**A crystal with a target band gap among crystals that contain oxygen**

I wanted to find, among 11 crystals that contain oxygen, one with a band gap of 3.797 eV give or take 0.100 eV. Each candidate was calculated in turn with B3PW91 in VASP. For the structures I used r2SCAN relaxations done in advance, with a different method from the one used here.

The mean atomic mass is already known for every candidate, as listed below.

| candidate | structure | mean atomic mass (u) |
|---|---|---|
| LiScO2 | I4_1/amd | 20.97 |
| TiO2 | Pbca | 26.62 |
| LiAlO2 | I4_1/amd | 16.48 |
| Ti2SiGeO8 | I-4m2 | 27.04 |
| Ga2O3 | C2/m | 37.49 |
| LaTaO4 | Cmc2_1 | 63.98 |
| Sr2SiO4 | I4/mmm | 38.19 |
| ZnInNO | Pmc2_1 | 52.55 |
| Y2CuAgO4 | P-6m2 | 51.65 |
| La4TeSO4 | Cmmm | 77.93 |
| BaTiO3 | Amm2 | 46.64 |

Among crystals that contain oxygen, a higher mean atomic mass has mostly gone with a smaller band gap in earlier results. I relied on that when picking candidates.

I began with LiScO2. Its band gap comes out at 5.964 eV.

This is too high, so a crystal with a higher mean atomic mass is next: BaTiO3, with 46.64 u. It gives 4.027 eV.

The straight line through the last two points hits the target around a mean atomic mass of 49.69 u. Y2CuAgO4 is closest among the rest, with 51.65 u, and gives 3.833 eV.

That matches 3.797 eV, so this is the crystal I was after, found in three runs.